### Search for a wanted linear thermal expansion coefficient at 300 K among crystals that contain cadmium

Among 9 crystals that contain cadmium, the task is to find one with a linear thermal expansion coefficient at 300 K of 4.51 ×10⁻⁶/K, within 0.50 ×10⁻⁶/K. The linear thermal expansion coefficient at 300 K is calculated with PBEsol in VASP, one candidate at a time. The table below lists the shear modulus of every candidate, taken from earlier calculations.

```
candidate    structure  shear modulus (GPa)
Cd3HgTe4         P-43m                 13.9
AlInCdSe4          I-4                 18.3
Cd3HgS4          P-43m                 16.9
Li2ZnCdAs2       P-4m2                 37.3
ZnCdTe2            R3m                 17.8
Cd3HgSe4         P-43m                 15.1
Cd4TeS3          P-43m                 16.3
Li4Zn3CdAs4      P-43m                 40.3
CdHgTeSe          P3m1                 13.4
```

Since earlier results for crystals that contain cadmium mostly pair a higher shear modulus with a larger linear thermal expansion coefficient at 300 K, the shear modulus of each candidate serves as a guide to its linear thermal expansion coefficient at 300 K. The first candidate is ZnCdTe2, and its linear thermal expansion coefficient at 300 K comes out at 7.36 ×10⁻⁶/K. This is too high, so the next candidate has a lower shear modulus: CdHgTeSe, whose shear modulus is 13.4 GPa. It gives 4.39 ×10⁻⁶/K. With this result, the search for a crystal near 4.51 ×10⁻⁶/K is complete.